### Search over pressure for a prescribed minimum direct gap of SiGeO4 (Imm2)

To identify the pressure giving a minimum direct gap of 4.526 eV (tolerance 0.004 eV) for SiGeO4 (Imm2), we performed revPBE calculations in ABINIT at several settings. Prior to these calculations, the geometries were optimised with r2SCAN. Runs are available at 0, 2.5, 5 and 7.5 GPa and at no other settings.

We began at 7.5 GPa, which yields 4.545 eV. Since the first run was made at an extreme setting and the value obtained was too high, the remaining settings all lie on one side. Of these, 2.5 GPa is the next, and it gives 4.515 eV. A straight line through the last two runs reaches the target at about 4.3 GPa. The nearest available setting is 5 GPa, which gives 4.535 eV. The search ends without a setting inside the tolerance. The results for 2.5 GPa and 5 GPa, which are neighbours in the list of available settings, bracket the target of 4.526 eV. The nearer result is that for 5 GPa, namely 4.535 eV, and a straight line between the two would meet the target at about 3.9 GPa.